At which pressure does the entropy at 298 K of Au (fcc) reach 44.01 J/(K·mol of atoms)? We allow a tolerance of 0.20 J/(K·mol of atoms) and find the answer with PBEsol calculations in VASP 6.6.1. It helps to know from the start that runs are possible only at 0, 3, 6 and 12 GPa and at no setting in between.

The first run, at 0 GPa, gives 48.15 J/(K·mol of atoms). With 6 GPa, the next run gives 45.79 J/(K·mol of atoms). We chose this setting because the first run, made at one end of the range, gave a value that was too high, which leaves only the settings on one side.

If we draw a straight line through the last two results, it meets the target at roughly 10.5 GPa. We take the closest available setting, 12 GPa, and get 43.93 J/(K·mol of atoms). This is within the tolerance, so we stop. In total the search needed three runs.